**Finding a crystal with the right surface energy among films with (11-20) faces**

The task is to find, among 11 films with (11-20) faces, a crystal with a surface energy of 2.6 J/m², to within 0.1 J/m², calculating one candidate at a time with PET-OMat-S in UPET 0.3.1. From earlier calculations we already know the mean nearest-neighbour distance of each candidate, which is listed here:

```
candidate        crystal structure   film  mean nearest-neighbour distance (Å)
FeMo2(11-20)             CdI2 type  8.7 Å                                2.590
ZrTi2CN2(11-20)               P3m1  7.7 Å                                2.065
AlInBiSb(11-20)                R3m  9.2 Å                                2.760
PdRuSi4(11-20)                R-3m  6.1 Å                                2.421
Al3Ni2(11-20)                P-3m1  6.0 Å                                2.415
WN(11-20)                  WC type  8.5 Å                                2.140
CrSb(11-20)              NiAs type  6.0 Å                                2.693
FeCo2(11-20)                 P-6m2  7.3 Å                                2.357
GaInSb2(11-20)                 R3m  9.1 Å                                2.732
In3AsPN(11-20)                P3m1  4.0 Å                                2.328
SiC3(11-20)                    R3m  4.2 Å                                1.558
```

For films with (11-20) faces, earlier results show that the mean nearest-neighbour distance and the surface energy mostly move in opposite directions, with a larger mean nearest-neighbour distance going along with a lower surface energy, and that guides the search.

Beginning with Al3Ni2(11-20), we get a surface energy of 1.6 J/m². Since that is too low, ZrTi2CN2(11-20), with a smaller mean nearest-neighbour distance of 2.065 Å, is next. Result: 2.6 J/m². With that result, close to 2.6 J/m², this crystal is the one the search was looking for.